Mean nearest-neighbour distance of Lu3InC (Pm-3m) as a function of biaxial strain in the (110) plane

The task for Lu3InC (Pm-3m) is to find the biaxial strain in the (110) plane that brings its mean nearest-neighbour distance to 2.599 Å, within 0.001 Å, using PET-OMat-S calculations in UPET 0.3.1. We can run at -0.8, 0, +0.8 and +1.6 %, with nothing in between.

A first run is made at -0.8 % and gives 2.573 Å. Result too low at this point. It is known that stretching a crystal usually moves its atoms apart. Following that, +0.8 % was tried and gave 2.593 Å. From the last two runs, a linear estimate gives roughly +1.28 %. The closest setting that can be run is +1.6 %, and it yields 2.599 Å. That is within tolerance, so the search stops here.

Every run mentioned above appears in the table below, in run order.

```
strain (%)  mean nearest-neighbour distance (Å)
-0.8                                      2.573
0.8                                       2.593
1.6                                       2.599
```